At what biaxial strain in the (0001) plane does the Fermi velocity of NbVSiC (R3m) reach 3.463 ×10⁵ m/s, within 0.008 ×10⁵ m/s? We answer this with r2SCAN calculations in VASP 6.6.1. All structures used here were relaxed beforehand with PBE. Runs are limited to -1.5, -1, -0.5 and 0 %, and no intermediate settings are available.

Starting at 0 %, we obtain 3.560 ×10⁵ m/s. A value that is too high at the outermost setting leaves only one direction for the search. The next run therefore used -1 %, and the value obtained was 3.459 ×10⁵ m/s. The result is within the tolerance of the target value, so no further runs are needed. The interpolated setting for exactly 3.463 ×10⁵ m/s is about -0.960 %.